I searched for the pressure that gives Na2Te (antifluorite) a density of 3.603 g/cm³, accepting a deviation of 0.030 g/cm³. All runs used r2SCAN+D3(BJ) with VASP. The available settings are limited to 0, 2, 4 and 6 GPa, so the answer has to be taken from among these.

At 0 GPa, the calculation gives 3.084 g/cm³. Because pressure raises the density, and the current value is too low, the appropriate next step is 4 GPa. The run there gives 3.536 g/cm³. Still short of the target, though moving the right way. A run further along, at 6 GPa, gave 3.689 g/cm³. The search ends without a suitable setting. The target of 3.603 g/cm³ lies between the results for 4 GPa and 6 GPa, which are neighbouring settings, but neither result falls within the tolerance. The closer of the two is 4 GPa, with 3.536 g/cm³. A linear interpolation between the two results reaches the target at roughly 4.9 GPa.